# Screening crystals of space group R-3 for a target minimum direct gap

Which of 10 crystals of space group R-3 has a minimum direct gap of 3.16 eV, to within 0.09 eV? To answer this, the minimum direct gap is calculated candidate by candidate with LDA, using VASP 6.6.1. The following table lists the formation energy of each candidate, as known from earlier calculations.

| candidate | formation energy (eV/atom) |
|---|---|
| Li2TiMoO6 | −2.72 |
| La2O3 | −3.68 |
| Li2ZrMoO6 | −2.82 |
| Li2HfMoO6 | −2.86 |
| GaAuC2O6 | −1.39 |
| LiAlC2O6 | −2.31 |
| TaPb2BiO6 | −2.10 |
| LaAlO3 | −3.47 |
| Li2NbBiO6 | −2.24 |
| Na2TaNbO6 | −2.94 |

Earlier results for crystals of space group R-3 show that those with a higher formation energy mostly have a smaller minimum direct gap, and this guides the choice of the next candidate.

The first candidate is Li2ZrMoO6, for which the minimum direct gap comes out as 2.37 eV.

Because the last result is too low, we move to LaAlO3, whose formation energy of −3.47 eV/atom is lower. The calculation yields 4.16 eV.

By a straight line through the last two results, the target lies near a formation energy of −3.11 eV/atom. Na2TaNbO6 comes closest among the rest (−2.94 eV/atom) and gives 2.43 eV.

In total, three runs were carried out, and the search ends without locating the wanted crystal. From the trend in the results and the guiding rule, its formation energy ought to lie between −3.47 eV/atom and −2.94 eV/atom, but the remaining candidates all fall outside this window. The nearest value found belongs to Na2TaNbO6 and amounts to 2.43 eV.